Target: a film height of 5.664 Å ± 0.008 Å for In8Te2Se5S (single layer). The setting varied is strain along the line at right angles to a shortest lattice vector under uniaxial stress, and each run is a PBEsol calculation in VASP 6.6.1. The available settings are limited to -3, -1.5, 0, +1.5 and +3 %.

At 0 %, the starting point, the result is 5.688 Å. Being too high, the first result leaves the direction open. A second run at -3 % returns 5.758 Å. On a straight-line estimate the target falls at about +1.0 %, so the next run is at the nearest setting, +1.5 %. It gives 5.650 Å. Between the neighbouring settings 0 % and +1.5 % the result passes through 5.664 Å, but no available setting lands within the tolerance. The best is +1.5 %, which gave 5.650 Å. By linear interpolation the target would be reached at about +0.9 %.